At which biaxial strain in the (111) plane does the mean nearest-neighbour distance of LaB6 (Pm-3m) come to 1.8699 Å, within 0.0020 Å? This is determined here by calculations with PET-MAD-S 1.6, carried out in UPET 0.3.1. Only the settings -3, -2, -1 and 0 % were available for the runs.

We start at 0 %, where the calculation yields 1.8832 Å. At this point the result is too high. It is known that stretching a crystal usually moves its atoms apart. This points the search toward −1 %, where the value is 1.8709 Å. This is within the tolerance of the target, so the search ends here.